The task is to find, among 9 crystals that contain cobalt, one with a mean nearest-neighbour distance of 2.33 Å within 0.01 Å. Candidates are calculated one by one with PET-OMat-S in UPET 0.3.1. For each candidate, the mean atomic mass is already available:

| candidate | structure | mean atomic mass (u) |
|---|---|---|
| CoNiPt2 | Cm | 126.9 |
| CoS | NiAs type | 45.5 |
| VCo4Ni3Si4 | Pm | 47.9 |
| Al3Co2Ag | P4/mmm | 51.1 |
| Mn2CoAgSb2 | R3m | 86.7 |
| CrInCoCu | P4mm | 72.3 |
| Ti3CoPd2Ge3 | Amm2 | 70.4 |
| CoNiP2 | Pmma | 44.9 |
| ZrCoPt2Si4 | Pm | 81.6 |

Earlier results for crystals that contain cobalt show that those with a higher mean atomic mass mostly have a larger mean nearest-neighbour distance. This guides the choice among the candidates.

The search starts with Mn2CoAgSb2, which gives 2.55 Å. The value is too high. With a lower mean atomic mass of 44.9 u, CoNiP2 is next and gives 2.30 Å. The last two results, joined by a straight line, call for a mean atomic mass near 49.9 u. Among those left, Al3Co2Ag (51.1 u) is closest. It gives 2.53 Å. A straight line through the two latest results gives about 45.7 u for the mean atomic mass. The nearest candidate left, CoS at 45.5 u, gives 2.32 Å. This is the crystal that was looked for, and the search stops here.